Finding a given formation energy among crystals of space group C222 that contain oxygen

The formation energy of 8 crystals of space group C222 that contain oxygen is calculated one by one with LDA (SIESTA 5.4.2) until one reaches -3.669 eV/atom within 0.040 eV/atom.

Mean nearest-neighbour distance for each candidate, from earlier calculations:

```
candidate,mean nearest-neighbour distance (Å)
Hf2TiVO8,1.9375
ZrHf2NbO8,2.0247
TiSi2O6,1.6344
Ti3VO8,1.8976
Hf3VO8,1.9665
Si2GeO6,1.6246
Si2SnO6,1.6494
Ge2SnO6,1.7672
```

For crystals of space group C222 that contain oxygen, earlier results give a trend: where the mean nearest-neighbour distance is larger, the formation energy is mostly lower. The choice of candidates follows this.

1. The first candidate, Hf2TiVO8, gives -3.564 eV/atom.
2. Too high, so the search moves to a larger mean nearest-neighbour distance. Hf3VO8, with 1.9665 Å, gives -3.668 eV/atom.

Accepted as the crystal looked for. Total: two runs.